The question here is which biaxial strain in the (0001) plane sets the volume per atom of LiNbF6 (R-3) to 15.319 Å³, within 0.040 Å³, and we answer it with PBE calculations in GPAW 26.7.0. Only the settings -3, -2, -1 and 0 % are open to calculation.

The search begins at -2 %, where the result is 15.061 Å³. The value so far is too low. Since stretching a crystal usually gives it more volume, the next run moves to 0 %, which gives 15.635 Å³.

The last two runs, joined by a straight line, point to about -1.1 %. At -1 %, the nearest available setting, the result is 15.315 Å³. This is close enough to the target of 15.319 Å³, which ends the search after three runs.